**Finding the share of Ge replaced by Si that gives Ge3Sn3N8 (Imm2) the wanted maximum zone-centre vibration frequency**

We want the share of Ge replaced by Si at which Ge3Sn3N8 (Imm2) has a maximum zone-centre vibration frequency of 828 cm⁻¹, within 6 cm⁻¹. The calculations for this are done with SevenNet-l3i5+D3(BJ) in SevenNet 0.13.0. One practical point before we go on: calculations can be done only at 0, 33.3, 66.7 and 100 %.

The calculation at 66.7 % comes first and gives 816 cm⁻¹. That is too low, and one run alone does not tell us which way to go, so we make a second run at 0 %. It gives 751 cm⁻¹. The last step went the wrong way, so the next run is at 100 %, on the other side. It gives 846 cm⁻¹. The settings 66.7 % and 100 % are neighbours, and the target of 828 cm⁻¹ lies between their results, but neither result is within the tolerance. The closest is 66.7 %, with 816 cm⁻¹. A straight line between the two results reaches the target at about 80 %.